We look for the biaxial strain in the (010) plane at which AuPtSn8 (C222) has a density of 8.418 g/cm³, within 0.020 g/cm³. The runs use PBE in VASP 6.6.1. Only the following settings are available for calculation: -2.4, -1.2, 0, +1.2 and +2.4 %.

A first calculation at -2.4 % returns 8.901 g/cm³. The last result is too high, and stretching a crystal usually lowers its density. Accordingly, 0 % is tried next. It yields 8.693 g/cm³. The linear estimate from the last two runs is about +3.2 %. The next run is at the nearest setting, +2.4 %, and gives 8.429 g/cm³. The result lies within the tolerance, and the search stops here, after three runs.